Which of 8 point defects in crystals that contain indium has a change in volume per atom of 1.3 %, within 0.1 %? The change in volume per atom is calculated with PBE+D3(BJ) in SIESTA, one candidate at a time. Listed below is the distance to the site's neighbours for each candidate, taken from earlier calculations.

| candidate | crystal structure | defect | mean distance to neighbours (Å) |
|---|---|---|---|
| Cs2InAgCl6 | Fm-3m | Mg-doped, cell of 40 atoms | 2.5495 |
| GaInCu2Se4 | I-4 | Cd-doped, cell of 32 atoms | 2.6346 |
| GaInAs2 | Cm | 16.7% S | 2.5610 |
| GaInTe2 | P-6m2 | 12.5% Pb | 2.9618 |
| AlIn4P5 | R3m | 25% Zn | 2.4007 |
| AlIn2Sb2As | P3m1 | 25% Cd | 2.6930 |
| Ga2In2TeSe3 | P3m1 | 8.33% Cl | 2.7370 |
| In5Sb2As3 | R3m | 20% Pb | 2.7941 |

The choice is guided by earlier results for point defects in crystals that contain indium: where the distance to the site's neighbours is larger, the change in volume per atom is mostly larger too. First up: AlIn4P5 with 25% Zn, with a change in volume per atom of −5.3 %. Since the result falls short of the target, In5Sb2As3 with 20% Pb follows, with a larger distance to the site's neighbours of 2.7941 Å, and yields 4.4 %. Linear estimate: a distance to the site's neighbours near 2.6684 Å. The closest remaining candidate is AlIn2Sb2As with 25% Cd at 2.6930 Å, which yields −1.1 %. From the last two results, a straight line points to a distance to the site's neighbours near 2.7371 Å. Running Ga2In2TeSe3 with 8.33% Cl, at 2.7370 Å, gives 0.4 %. Search closed without a match. Based on the results so far and the rule guiding the search, the wanted crystal should have a distance to the site's neighbours between 2.7370 Å and 2.7941 Å, but no untried candidate falls in that range. The closest result was that of Ga2In2TeSe3 with 8.33% Cl, at 0.4 %.